In-plane stress of GaMo4Se8 (F-43m) as a function of biaxial strain in the (110) plane

The aim of this series of runs is to find the biaxial strain in the (110) plane at which the in-plane stress of GaMo4Se8 (F-43m) reaches 1.491 GPa, within 0.300 GPa. Each run is a MACE-MPA-0 calculation in MACE 0.3.16. The settings available for runs are -2.4, -1.2, +1.2 and +2.4 %, and each run uses exactly one of them.

Starting at −2.4 %, the value obtained is −3.483 GPa.

The result up to here was too low. Given that more stretching needs more tensile stress, the appropriate next setting was +1.2 %, and it gave 1.549 GPa.

This meets the target of 1.491 GPa within the tolerance, and the search stopped after two runs in total.